### Picking a candidate from films with (11-20) faces that contain phosphorus by electron affinity

Among 9 films with (11-20) faces that contain phosphorus, we want one whose electron affinity is 4.09 eV, within 0.03 eV. The electron affinity is calculated for each candidate in turn, with PBE in VASP. The crystal structures had been relaxed beforehand with PBEsol. Here is the band gap of each candidate, taken from earlier calculations:

```
candidate,crystal structure,film,band gap (eV)
In2SbP(11-20),R3m,6.6 Å,0.297
Al3AsP2(11-20),P3m1,3.9 Å,2.118
B2PN(11-20),P3m1,8.6 Å,0.781
AlInAsP(11-20),R3m,16.3 Å,0.910
Cd2PI(11-20),R3m,6.5 Å,1.646
ScAl2P3(11-20),P-6m2,3.6 Å,0.511
Ga5As4P(11-20),R3m,7.9 Å,1.004
Mg3P2(11-20),P-3m1,8.3 Å,0.936
AlBP2(11-20),P3m1,10.5 Å,0.702
```

Earlier work on films with (11-20) faces that contain phosphorus gives a useful rule of thumb: larger band gap, mostly smaller electron affinity. That is what steers the next pick. Starting with Ga5As4P(11-20), we get an electron affinity of 4.00 eV. We fell short, so the next pick has a smaller band gap. That is AlInAsP(11-20), with 0.910 eV, giving 4.07 eV. The search is done, since this crystal is the match. Total: two runs.